The aim is to find, among 9 crystals of space group Cc that contain sulfur, one with a Young's modulus of 70 GPa, within 3 GPa. Candidates are calculated one by one with MACE-MPA-0 in MACE.

Earlier calculations give the volume per atom of each candidate:

| candidate | volume per atom (Å³) |
|---|---|
| KFeSeS | 25.2 |
| MnAgAsS3 | 22.3 |
| Zn4GeS6 | 21.0 |
| CuAgAsS3 | 20.9 |
| ScBS2O | 15.0 |
| Ca2MgS3 | 28.5 |
| GaCuHg2Se3S | 25.6 |
| ScBSO2 | 12.7 |
| Ge2CSO | 17.8 |

In earlier results for crystals of space group Cc that contain sulfur, volume per atom and Young's modulus mostly move in opposite directions. A candidate with a larger volume per atom is therefore expected to have a lower Young's modulus. The search starts with Ca2MgS3, which gives 29 GPa. Since the value is too low, MnAgAsS3 is tried next for its smaller volume per atom of 22.3 Å³. It gives 31 GPa. The last result is too low. A smaller volume per atom points to ScBS2O (15.0 Å³), which gives 112 GPa. A linear estimate from the last two results gives a volume per atom of about 18.8 Å³. The closest remaining candidate is Ge2CSO, with 17.8 Å³. It gives 72 GPa. A match. Search finished after four runs.